### Which of the films with (11-20) faces has the required surface energy

In this exercise, the surface energy of 10 films with (11-20) faces is calculated candidate by candidate with EAM in LAMMPS, until one is found at 2.04 J/m² within 0.03 J/m². Earlier calculations provide the mean nearest-neighbour distance for every candidate. These values are collected below.

\begin{tabular}{lrrr}
\hline
candidate & crystal structure & film & mean nearest-neighbour distance (Å) \\
\hline
AgPt(11-20) & R-3m & 8.3 Å & 2.66 \\
AlNiCu(11-20) & P3m1 & 4.0 Å & 2.52 \\
Al5Ni2(11-20) & R-3m & 5.7 Å & 2.51 \\
TiAl(11-20) & WC type & 10.1 Å & 2.78 \\
Ag3Au(11-20) & R-3m & 8.8 Å & 2.78 \\
CoNiCu(11-20) & P3m1 & 3.8 Å & 2.46 \\
Al6Ag(11-20) & R-3 & 3.8 Å & 2.70 \\
Ru(11-20) & hcp & 5.4 Å & 2.65 \\
Al2NiAg(11-20) & R3m & 7.1 Å & 2.62 \\
Ni(11-20) & hcp & 7.5 Å & 2.47 \\
\hline
\end{tabular}

The choice is guided by a tendency seen in earlier results for films with (11-20) faces: a larger mean nearest-neighbour distance mostly goes with a lower surface energy.

Starting with Ag3Au(11-20), we obtain 1.10 J/m². The result falls short of the target. We therefore turn to Al2NiAg(11-20), whose mean nearest-neighbour distance is smaller at 2.62 Å, and obtain 1.18 J/m². Since the value is too low, the next candidate should have a smaller mean nearest-neighbour distance. We choose CoNiCu(11-20) (2.46 Å), which gives 2.04 J/m². This crystal is therefore the one sought, and the search ends here.